**Adjusting biaxial strain in the (010) plane to reach a chosen in-plane stress in SnSiO4 (Cmmm)**

Target: an in-plane stress of 3.237 GPa for SnSiO4 (Cmmm), within 0.700 GPa. To get there, the biaxial strain in the (010) plane is changed and each run is calculated in SevenNet 0.13.0 with SevenNet-l3i5. Calculations are limited to -1, -0.5, +0.5 and +1 %.

Run 1, at +1 %, yields 6.402 GPa. Current value too high. As more stretching needs more tensile stress, +0.5 % is the setting to try now. It gives 3.277 GPa. That is within the tolerance of the target, so the search stops here.